The aim is to find the strain along [001] under uniaxial stress at which Si3Ge2SnC2 (Cm) has a transverse strain of 0.5 %, to within 0.1 %. Runs are made with GFN1-xTB in tblite. The available settings are -2, -1, +1 and +2 %. Runs at other values are not possible.

The first run, at −1 %, gives 0.3 %. So far the result is too low. From physics we know that a crystal that is stretched in one direction usually shrinks across it. Following that, the next run is at −2 %, which gives 0.6 %. With this, the target 0.5 % is met within the tolerance. The search is complete. For exactly 0.5 %, interpolation between the runs suggests a setting of about −1.67 %.